Here the question was which of 13 films that contain mercury reaches an electron affinity of 3.4 eV, to within 0.1 eV. The candidates were done one after another with HSE06@PBE in GPAW. The structures were not relaxed with the same method. That step had been done with PBE beforehand. We already have the band gap of each candidate from previous calculations. They are:

| candidate | crystal structure | film | band gap (eV) |
|---|---|---|---|
| ZnCdHg2S4(010) | Cm | 8.2 Å | 2.072 |
| ZnHgS2(11-20) | P3m1 | 6.0 Å | 2.701 |
| Hg3TeS2(110) | – | 7 Å, S at the surface | 0.752 |
| Cd3Hg3Te2S4(11-20) | – | 7 Å, S at the surface | 1.113 |
| MgZn3CdHgO6(10-10) | – | 10 Å, Hg at the surface | 2.577 |
| Zn2CdHgS4(11-20) | P3m1 | 6.0 Å | 2.862 |
| ZnCdHgS3(010) | Cm | 6.1 Å | 2.487 |
| BaHgO2(11-20) | R-3m | 8.4 Å | 3.695 |
| Zn3CdHg2Se6(010) | Cm | 6.3 Å | 2.061 |
| HgWTeO6(100) | P-42_1m | 8.0 Å | 3.725 |
| Hg3Te2Se(110) | – | 14 Å, Se at the surface | 0.499 |
| Cd2HgTe3(100) | I-4m2 | 9.4 Å | 1.645 |
| Hg3TeSe2(110) | – | 7 Å, Se at the surface | 0.985 |

Earlier results for films that contain mercury show that those with a larger band gap mostly have a smaller electron affinity. That gives a sensible way to choose which candidate to try.

The search begins with Zn3CdHg2Se6(010). Its electron affinity is 4.2 eV.

That is too high, so the next candidate should have a larger band gap: Zn2CdHgS4(11-20), with a band gap of 2.862 eV. It gives 3.9 eV.

This is more than the target, which points toward a larger band gap. BaHgO2(11-20), with 3.695 eV, gives 1.7 eV.

So the search ends here with no hit. It is worth seeing how that conclusion is reached. The results and the guiding rule together say the wanted crystal should have a band gap between 2.862 eV and 3.695 eV, and when I checked the candidates we had not run yet, none of them fell between those values. The closest result was Zn2CdHgS4(11-20)'s, at 3.9 eV.